Using PBE in Quantum ESPRESSO, I calculated the density for one candidate at a time, to find which of 13 crystals of space group P6_3/mmc reaches 8.127 g/cm³ within 0.200 g/cm³. Each candidate's mean atomic mass, known in advance, is given below:

```
candidate,mean atomic mass (u)
WN2,71
LaMoGe3,91
WP2,82
La2Sn,132
Zr2AlN,56
La2Pb,162
WAs2,111
YMnS3,48
BaZrSe3,93
ZrAl2,48
LiNbS2,41
La,139
VCoP2,43
```

Earlier results for crystals of space group P6_3/mmc show that those with a higher mean atomic mass mostly have a higher density. I used this to guide the choice of candidates.

The first calculation, for La2Sn, gave 6.794 g/cm³.

The result being too low, the next candidate was La2Pb, which has a higher mean atomic mass (162 u). It gave 8.043 g/cm³.

This is the crystal sought. The search took two runs in total.